Our question concerns Al2O3 (R-3c): which thickness of a film with (0001) faces yields an electron affinity of 1.48 eV within 0.01 eV? We proceed by running HSE06@PBE calculations in GPAW. Note for reference: the atomic positions and cells were relaxed with PBE before these calculations were run. Since calculations could be done at 6.6, 8.7, 10.9 and 13.1 Å only, the question must be answered among these values.

Starting at 10.9 Å, we find 1.43 eV.

Too low so far. Since one run alone does not show which way to go, a second one follows at 6.6 Å, yielding 1.59 eV.

The results at 6.6 Å and 10.9 Å bracket the target. A run at 8.7 Å, between them, yields 1.48 eV.

This lies within the tolerance, so 1.48 eV counts as reached after three runs in total.

For reference, the table below gathers all the runs, in the order in which they were made.

| thickness (Å) | electron affinity (eV) |
|---|---|
| 10.9 | 1.43 |
| 6.6 | 1.59 |
| 8.7 | 1.48 |